## Which of the crystals that contain sodium has the wanted volume per atom?

Which of 11 crystals that contain sodium has a volume per atom of 28.5 Å³, within 0.8 Å³? We calculate the volume per atom for one candidate at a time with PET-OMat-S+D3(BJ) in UPET. The mean atomic mass is already known for each candidate and is listed below.

| candidate | structure | mean atomic mass (u) |
|---|---|---|
| Na2La2SbCl5 | I4/mmm | 62 |
| Na2O | antifluorite | 21 |
| NaCl | P6_3/mmc | 29 |
| Na2Pb2I3Cl3 | P-4m2 | 95 |
| K3Na2Cl5 | Immm | 34 |
| Na2S | antifluorite | 26 |
| Na2PtH6 | Fm-3m | 27 |
| NaLaTe2 | R-3m | 104 |
| NaBeP | P6_3/mmc | 21 |
| NaLaMg4Bi4 | P2/m | 110 |
| Na4SiCS6 | C2 | 27 |

Among crystals that contain sodium, earlier results indicate that the mean atomic mass and the volume per atom tend to rise together. This is used to guide the choice.

We begin with Na2PtH6, whose volume per atom comes out as 10.1 Å³. That is too low, so we turn to a crystal with a higher mean atomic mass: Na2Pb2I3Cl3, whose mean atomic mass is 95 u. It gives 42.4 Å³. A straight line through the last two results puts the target at a mean atomic mass of about 66 u. Of the remaining candidates, Na2La2SbCl5 (62 u) comes closest, and it gives 33.4 Å³. From a linear estimate based on the last two results, the target lies at a mean atomic mass of about 44 u. Among those left, K3Na2Cl5 is nearest (34 u) and gives 27.1 Å³. The search ended without a match. Going by the results so far and the rule that guided the search, the wanted crystal should have a mean atomic mass between 34 u and 62 u, but none of the untried candidates falls in that range. The closest result was that of K3Na2Cl5, at 27.1 Å³.